To find the biaxial strain in the (110) plane at which BaTiO3 (P4mm) has a volume per atom of 12.58 Å³, within 0.04 Å³, a series of PBEsol calculations was run in GPAW 26.7.0. Runs can be performed at -2, -1, 0, +1 and +2 %, and at no settings in between.

We start at 0 %, where the calculation yields 12.76 Å³. At this point the result is too high. It is known that stretching a crystal usually gives it more volume. This points the search toward -1 %, where the value is 12.57 Å³.

The result lies within the tolerance, and the search is complete after two runs. If one interpolates between the runs, 12.58 Å³ is obtained exactly at approximately -0.95 %.